Finding the strain along [0001] under uniaxial stress that gives Y3Pd4 (R-3) a target density

For Y3Pd4 (R-3), the strain along [0001] under uniaxial stress is sought at which the density comes to 8.05 g/cm³ (within 0.01 g/cm³). Calculations with MEAM in LAMMPS were used for this. The available settings are limited to 0, +1.5, +3 and +4.5 %.

At 0 %, a value of 8.10 g/cm³ is obtained. The value so far is too high. Since stretching a crystal usually lowers its density, the next run uses +1.5 %, which gives 8.05 g/cm³. That lies within the tolerance, and no further runs were needed.